We have 11 crystals of space group P4mm that contain tellurium. We want one with a volume per atom of 20.07 Å³, give or take 0.50 Å³. Each candidate is calculated in turn with PBEsol in VASP 6.6.1.

The table gives the known mean atomic mass of each candidate:

| candidate | mean atomic mass (u) |
|---|---|
| CdSn2Pb2Te5 | 140.22 |
| ZnSn2Pb2Te5 | 135.52 |
| LaSmSb2Te2 | 131.33 |
| MoTeO6 | 39.94 |
| Na2Cu2TeSe | 63.27 |
| ScNbGe2Te2 | 89.72 |
| GaAuTeSe | 118.32 |
| Rb2Cu2TeSe | 84.10 |
| GeSnTeSe | 99.48 |
| K2Cu2TeSe | 68.64 |
| Li2Cu2TeSe | 57.92 |

We know something from earlier results. In crystals of space group P4mm that contain tellurium, the volume per atom is mostly larger when the mean atomic mass is higher. The search uses this.

Starting with ZnSn2Pb2Te5, we obtain 29.64 Å³. We are above the target. We pick a crystal with a lower mean atomic mass. That is K2Cu2TeSe, with 68.64 u, and it gives 24.23 Å³. Too high. The next choice is MoTeO6, whose mean atomic mass is lower, at 39.94 u. Its result is 13.66 Å³. The linear estimate from the last two results is a mean atomic mass of about 57.34 u. Among the remaining candidates, Li2Cu2TeSe is nearest, with 57.92 u. The result is 16.95 Å³. Below the target, so we move to a higher mean atomic mass. Na2Cu2TeSe (63.27 u) yields 20.28 Å³. That crystal meets the target of 20.07 Å³. The search ends after five runs.